### A screen of crystals that contain palladium by maximum atomic spin moment

The goal was to find, among 9 crystals that contain palladium, a crystal with a maximum atomic spin moment of 1.07 μB, give or take 0.10 μB. Candidates were calculated one by one with PBEsol in FLEUR MaX-R8.1.

For each candidate, the density of states near the Fermi level was known from previous calculations. These values are collected in the following table.

```
candidate,structure,DOS within 0.2 eV of the Fermi level (states/eV per atom)
MnNiPdGe,F-43m,0.58
CoNi2Pd,P3m1,1.39
FePd6Pt,P4/mmm,1.18
CoNiPdPt,Pmmm,1.38
MnCoNiPd,Pmmm,1.26
Ni3Pd,Cu3Au type,1.60
FeNi6Pd,P4/mmm,1.13
CoNi2Pd2,R3m,1.33
NiPdPt,P3m1,1.58
```

This rule held for crystals that contain palladium in earlier results: those with a higher density of states near the Fermi level mostly had a smaller maximum atomic spin moment. It shaped the order of the search.

CoNi2Pd2 was calculated first. Its maximum atomic spin moment came to 1.88 μB.

That was too high, so the next candidate had a higher density of states near the Fermi level: Ni3Pd, with 1.60 states/eV per atom. It gave 0.72 μB.

A straight line through the last two results put the target at a density of states near the Fermi level of about 1.52 states/eV per atom. Of the remaining candidates, NiPdPt came nearest, with 1.58 states/eV per atom, and it gave 0.87 μB.

That was too low, so the next candidate had a lower density of states near the Fermi level: CoNi2Pd, with 1.39 states/eV per atom. It gave 1.87 μB.

That was where the search stopped. Both the earlier results and the guiding rule pointed to a density of states near the Fermi level between 1.39 states/eV per atom and 1.58 states/eV per atom, but none of the remaining candidates sat in that window. NiPdPt had come closest, at 0.87 μB.